### Strain along [1-100] under uniaxial stress as a control parameter for the minimum optical phonon frequency of TaN (WC type)

Calculations at the PET-OMat-S level with UPET 0.3.1 were used to find the strain along [1-100] under uniaxial stress for which the minimum optical phonon frequency of TaN (WC type) equals 478.7 cm⁻¹ to within 1.0 cm⁻¹. Runs can be performed only at the settings 0, +0.75, +1.5 and +2.25 %, and no intermediate values are accessible.

A value of 487.3 cm⁻¹ resulted from the initial run at +1.5 %.

The value was too high. To establish the direction of the change, a further run was carried out at +0.75 %, which gave 495.7 cm⁻¹.

The target is reached at about +2.27 % according to a straight line through the last two results. At +2.25 %, the closest available setting, 478.6 cm⁻¹ was found.

This result agrees with the target within the tolerance, so that no further runs were required.

The following table collects every run described in this section, in the sequence in which it was carried out.

```
strain (%)  min. optical phonon at Γ (cm⁻¹)
1.5                                   487.3
0.75                                  495.7
2.25                                  478.6
```